Matching a required ionisation energy among films with (11-20) faces that contain germanium

An ionisation energy of 4.588 eV, within 0.100 eV, is the target for a search among 14 films with (11-20) faces that contain germanium. The calculations use PBE in Quantum ESPRESSO, one candidate after another. Earlier calculations give the band gap of each candidate:

```
candidate        crystal structure             film  band gap (eV)
Si2GeSn(11-20)                 R3m  6.2 Å, H-capped          1.419
GeSn3C2(11-20)                P3m1            3.8 Å          0.617
Si2Ge3Sn(11-20)               P3m1  6.1 Å, H-capped          1.350
ZnGeN2(11-20)                  R3m            6.4 Å          0.721
CdGeN2(11-20)                  R3m            6.7 Å          0.389
SrMoGeO6(11-20)               P312            5.2 Å          2.558
SiGe(11-20)                   R-3m  9.9 Å, H-capped          0.951
SiGe3(11-20)                  P3m1  8.0 Å, H-capped          1.390
BeGeAsP(11-20)                 R3m            7.6 Å          0.354
GeSn2C(11-20)                 P3m1            7.9 Å          0.362
SiGe2Pb(11-20)                 R3m            4.2 Å          0.378
SiGeSn2(11-20)                 R3m  4.3 Å, H-capped          1.633
RbKGeF6(11-20)                P3m1           11.7 Å          5.311
SiGeC(11-20)                  P3m1           10.0 Å          0.204
```

The search is guided by a trend seen in earlier results for films with (11-20) faces that contain germanium: where the band gap is larger, the ionisation energy is mostly higher as well.

Starting with BeGeAsP(11-20), the result is 5.114 eV. The value is too high. With a smaller band gap of 0.204 eV, SiGeC(11-20) is next and gives 4.609 eV. The result lies within the tolerance, so this crystal is the one sought. The search took two runs.